At which biaxial strain in the (10-10) plane does the density of Cd (hcp) come to 9.130 g/cm³, within 0.020 g/cm³? Calculations with PBEsol, run in the unnamed plane-wave code, are used to find out. Runs can be carried out at -1.5, -0.75, 0, +0.75 and +1.5 %, and nowhere in between.

The initial calculation, at 0 %, returns 8.937 g/cm³. At this stage the result is too low. It is known that stretching a crystal usually lowers its density, so the search moved to -0.75 %, which gave 9.038 g/cm³. A straight line through the last two runs reaches the target at about -1.43 %. The nearest available setting is -1.5 %, which gives 9.142 g/cm³. The result is within the tolerance, and no further runs are needed.